### Locating a wanted effective hole mass among crystals of space group P-4m2

The effective hole mass of 13 crystals of space group P-4m2 is calculated one by one with LDA in GPAW until one comes within 0.070 mₑ of 1.685 mₑ. Before these calculations, the structures were relaxed with PBEsol. Earlier calculations give the following band gap for each of the candidates.

| candidate | band gap (eV) |
|---|---|
| GaAlP2 | 1.5 |
| InAlN2 | 1.2 |
| RbTiCuN2 | 0.8 |
| YNbO4 | 1.5 |
| ScAlN2 | 2.0 |
| ZnBeS2 | 3.0 |
| MgCdTe2 | 1.3 |
| Al2Ga3InP6 | 1.3 |
| B2PN | 0.4 |
| InAlSb2 | 0.4 |
| GaAlSb2 | 0.4 |
| NbInO4 | 2.0 |
| HfSnO4 | 1.8 |

Among crystals of space group P-4m2, a larger band gap has mostly gone with a larger effective hole mass in earlier results, and the search uses this as a guide.

The search starts with InAlSb2, which gives an effective hole mass of 0.062 mₑ. The result lies below the target. The next candidate therefore has a larger band gap: ScAlN2, at 2.0 eV, which gives 1.846 mₑ. A straight line through the last two results puts the target at a band gap of about 1.9 eV. Of the candidates left, HfSnO4 comes nearest (1.8 eV), and it gives 1.706 mₑ. This crystal is the one that was looked for, and the search ends after three runs.